At what biaxial strain in the (0001) plane does the volume per atom of TaNb3C3 (R3m) come to 12.658 Å³, within 0.020 Å³? To answer this, we ran calculations with r2SCAN in the unnamed code at a sequence of settings. Our runs are restricted to 0, +0.5, +1 and +1.5 %, which means any answer must come from among these points.

A first run at +0.5 % yielded 12.530 Å³. The value obtained so far was too low, and since stretching a crystal usually gives it more volume, the search moved to +1 %, which gave 12.616 Å³. The value moved toward the target but did not reach it, so we pushed on to +1.5 % and obtained 12.702 Å³. With the neighbouring settings +1 % and +1.5 % bracketing the target of 12.658 Å³ but neither result within the tolerance, the search concluded without success. Of the two, +1 % came nearest, at 12.616 Å³. Linear interpolation between them gives an estimate of about +1.24 %.

The runs discussed in this report are summarised below, arranged in the order in which they were performed.

```
strain (%),volume per atom (Å³)
0.5,12.530
1,12.616
1.5,12.702
```